SiSn (P-6m2): finding the biaxial strain in the (0001) plane for a given volume per atom

Task: determine the biaxial strain in the (0001) plane for which the volume per atom of SiSn (P-6m2) equals 26.89 Å³ to within 0.05 Å³, using TPSS calculations in VASP. We may carry out runs at -2.4, -1.6, -0.8 and 0 % and at no intermediate or additional settings.

We start at −0.8 % and obtain 27.27 Å³. The value so far is too high. Since stretching a crystal usually gives it more volume, the next setting to try is −2.4 %, which gives 26.55 Å³. Linearly, the target would lie at about −1.64 %. The closest setting available is −1.6 %. It gives 26.91 Å³. This falls within the tolerance, which ends the search.